Screening crystals that contain silicon for a specified elastic constant C11

The elastic constant C11 of 10 crystals that contain silicon is calculated one candidate at a time, with MACE-MPA-0+D3(BJ) in MACE 0.3.16, until one reaches 251.78 GPa within 10.00 GPa.

The table gives the volume per atom of every candidate from earlier calculations.

| candidate | structure | volume per atom (Å³) |
|---|---|---|
| Mg4HfSiO8 | F-43m | 10.6 |
| Si3Pb3N8 | P-6 | 13.8 |
| Hf3Si3N8 | P-6 | 13.1 |
| ZnSiN2 | R3m | 10.6 |
| SiC | zinc blende | 10.3 |
| SiGeN2 | P3m1 | 12.9 |
| SiSn3Se8 | P-3m1 | 24.6 |
| Si4SnC5 | P3m1 | 11.4 |
| ZrSiO4 | F-43m | 24.0 |
| SiPbCl6 | P312 | 30.6 |

For crystals that contain silicon, earlier results link a larger volume per atom to a lower elastic constant C11 in most cases. The choice follows this rule. Starting with SiC gives an elastic constant C11 of 349.34 GPa. This is too high, so the next candidate has a larger volume per atom: Si3Pb3N8, with 13.8 Å³. It gives 113.74 GPa. The last two results, joined by a straight line, suggest a volume per atom of about 11.7 Å³. The nearest candidate still available is Si4SnC5 at 11.4 Å³. It gives 394.06 GPa. Drawing a straight line through the two most recent results points to a volume per atom of roughly 12.6 Å³. Among the candidates left, SiGeN2 lies closest, at 12.9 Å³, and its calculation returned 255.00 GPa. The result is within the tolerance. This crystal is the one sought, found after four runs.